# The volume per atom of GeSn (wurtzite) as a function of the strain along [0001] under uniaxial stress

At which strain along [0001] under uniaxial stress does the volume per atom of GeSn (wurtzite) reach 28.631 Å³, within 0.030 Å³? We answer this with MACE-MPA-0 calculations in MACE. The calculations are limited to a fixed set of settings, namely -2.4, -1.2, 0, +1.2 and +2.4 %.

The first run, at +2.4 %, gives 29.016 Å³.

So far the value is too high. Since stretching a crystal usually gives it more volume, the next run moves to the side that this points to, with 0 %, and gives 28.648 Å³. Since this lies within the tolerance, no further runs are needed.